# Picking one crystal from crystals that contain strontium by its mean nearest-neighbour distance

This search goes through 13 crystals that contain strontium, one at a time, until one shows a mean nearest-neighbour distance of 1.6704 Å within 0.0100 Å. Method: MACE-MPA-0+D3(BJ) in MACE 0.3.16. For guidance, the known mean atomic mass of all candidates:

| candidate | mean atomic mass (u) |
|---|---|
| Sr2ZrHfO6 (P4/mmm) | 54.09 |
| SrGeO3 (R32) | 41.65 |
| SrMnO3 (P6_3/mmc) | 38.11 |
| Sr2Ca2As2O (Cmm2) | 60.18 |
| SrMnSeO6 (P312) | 35.28 |
| SrTi2SnO6 (Fm-3m) | 39.81 |
| Ba2SrCaSn4O12 (I4/mmm) | 53.46 |
| SrZr2PbO6 (P4/mmm) | 57.33 |
| SrCaSn2O6 (Amm2) | 46.11 |
| Sr2ZrSnO6 (P4mm) | 48.12 |
| Sr4MgZnB4O12 (C2/m) | 30.70 |
| SrAl2PbO6 (I-42m) | 44.48 |
| Sr2SnPbO6 (Fm-3m) | 59.71 |

In crystals that contain strontium, mean atomic mass is a useful guide, since earlier results mostly pair a higher mean atomic mass with a larger mean nearest-neighbour distance.

1. The search begins with SrMnO3, whose mean nearest-neighbour distance is 2.0782 Å.
2. Since the value is too high, Sr4MgZnB4O12 is tried next for its lower mean atomic mass of 30.70 u. It gives 1.6688 Å.

The search ends here, with this crystal as the answer.